## Screening crystals of three elements for a target elastic constant C13

Which of 14 crystals of three elements has an elastic constant C13 of 90.0 GPa, within 2.0 GPa? We calculate the elastic constant C13 one candidate at a time with PET-MAD-S 1.6+D3(BJ) in UPET.

We start from the mean nearest-neighbour distance of the candidates, as found in earlier calculations.

| candidate | structure | mean nearest-neighbour distance (Å) |
|---|---|---|
| Cd2SeS | P-4m2 | 2.57 |
| SiPbC2 | P3m1 | 1.97 |
| SbAsI6 | R3 | 2.89 |
| CaPbF4 | R-3m | 2.39 |
| MgZnSe2 | P-6m2 | 2.51 |
| Ga3In2Sb5 | I-4m2 | 2.69 |
| AlGa2As3 | P3m1 | 2.44 |
| WTeSe | P-6m2 | 2.63 |
| In6As5P | P3m1 | 2.61 |
| Mg5Se2S3 | R3m | 2.47 |
| MgSn2Br6 | P-31m | 2.76 |
| ZnHgS2 | P3m1 | 2.38 |
| Ga3InSb4 | P3m1 | 2.66 |
| ZnSiN2 | P3m1 | 1.77 |

Earlier results for crystals of three elements show that those with a larger mean nearest-neighbour distance mostly have a lower elastic constant C13, which guides our choice among them. We start with SbAsI6, which gives 5.6 GPa. The value is too low, and ZnSiN2, having a smaller mean nearest-neighbour distance of 1.77 Å, is therefore examined. It gives 89.5 GPa. That matches the target of 90.0 GPa, so this is the crystal sought.